Finding the biaxial strain in the (111) plane that gives MgZnAl4O8 (F-43m) a target band gap

I wanted to find the biaxial strain in the (111) plane at which MgZnAl4O8 (F-43m) has a band gap of 6.04 eV, give or take 0.02 eV, and used HSE06@PBE in GPAW to get there. For the structures I used PBEsol relaxations done in advance, with a different method from the one used here. My runs are limited to -0.75, 0, +0.75 and +1.5 %, with nothing in between.

My first run was at 0 %, which gives 6.38 eV. The value is above the target, and with a single point I can't tell the direction, so I tried +1.5 % next, which gives 6.05 eV. That meets the target: at +1.5 % I get 6.05 eV, after two runs in total.